This section searches for the pressure at which HgTe (rock salt) has a density of 10.118 g/cm³, within 0.030 g/cm³. The runs use r2SCAN in VASP. No values are stored for settings other than 0, 1, 2, 3 and 4 GPa.

A first calculation at 0 GPa yields 9.617 g/cm³. It is known that pressure raises the density. With the current value too low, the next setting is 2 GPa, and it gives 9.950 g/cm³. By a linear estimate from the last two runs, the target lies at about 3.0 GPa. Running at 3 GPa, the nearest available setting, gives 10.106 g/cm³. That result is close enough to 10.118 g/cm³, and the search stops after three runs.